# Choosing the biaxial strain in the (100) plane for a target effective electron mass in YScSi2O7 (C2)

Our goal here: an effective electron mass of 1.797 mₑ for YScSi2O7 (C2), within 0.005 mₑ, by choosing the right biaxial strain in the (100) plane. All runs are done with PBEsol in SIESTA. The available settings are -0.8, 0, +0.8 and +1.6 %. Nothing in between can be computed.

The first run, at 0 %, gives 1.820 mₑ.

We are above the target and do not yet know which way to go, so we also run at −0.8 %. That gives 1.797 mₑ.

The result lies within the tolerance, which completes the search.